The question is which of 11 crystals of space group Pm has a formation energy of −0.47 eV/atom, within 0.02 eV/atom. We calculate the formation energy one candidate at a time with PBE+D3(BJ) in GPAW 26.7.0. We already have the volume per atom of every candidate from earlier calculations. The table sums it up.

```
candidate	volume per atom (Å³)
BiSbTe2Se	30.668
GeSnTe2S2	25.043
In8Te2Se3S3	29.527
ReWMo2S8	17.075
Mo4Se7S	19.381
Al5Ga2InTe3Se5	27.314
TaInAs2Cl2	25.486
VSnSe3S	21.887
TaPtAs2I2	24.915
AlGaIn2Se2S2	25.238
VPtSe3S	19.131
```

Within crystals of space group Pm, the formation energy is mostly higher when the volume per atom is larger, based on earlier results. We lean on that here. Starting with AlGaIn2Se2S2, we get a formation energy of −0.62 eV/atom. We fell short, so the next pick has a larger volume per atom. That is Al5Ga2InTe3Se5, with 27.314 Å³, giving −0.47 eV/atom. That matches the target of −0.47 eV/atom, and the search ends with this crystal.